At which biaxial strain in the (001) plane does Cs2SnI4BrCl (I4mm) have a band gap of 1.00 eV? A deviation of up to 0.02 eV is accepted. The search uses r2SCAN calculations run in GPAW. Only the settings -1.5, 0, +1.5 and +3 % are available for runs.

The search starts at 0 %. The result is 0.76 eV. This is below the target. A second point is needed to see the trend. It is taken at +1.5 % and gives 0.89 eV. A straight line through the last two runs reaches the target at about +2.8 %. The nearest available setting is +3 %. It gives 1.01 eV. This value is within the tolerance around the target of 1.00 eV. The search is complete after three runs.